The question here is at which biaxial strain in the (11-20) plane the minimum direct gap of ZnSiN2 (R-3m) reaches 3.27 eV, within 0.02 eV. I answered it with PBE+D3+U calculations in VASP. Before these calculations, I relaxed the crystal structures with PBEsol. I could run the calculations only at the following settings: -2, -1, 0, +1 and +2 %.

The first run, at 0 %, gave 3.21 eV.

The value was too low. Since one run alone does not indicate the direction, a second run followed at -1 %, giving 3.28 eV. The result meets the target of 3.27 eV within the tolerance, which ended the search after two runs.